# Uniaxial stress of HfTiO4 (Cm) as a function of strain along [010] under uniaxial stress

For HfTiO4 (Cm), the strain along [010] under uniaxial stress is varied until the uniaxial stress is within 0.4 GPa of −1.9 GPa. All runs use PBE in the unnamed plane-wave code. Calculations are available only at -2, -1, +1 and +2 %.

Run 1: +1 %, result 1.9 GPa. Value so far: too high. Physically, more stretching needs more tensile stress. The search therefore moves to −1 %, with the result −1.8 GPa. With −1.8 GPa at −1 %, the target of −1.9 GPa is met after two runs.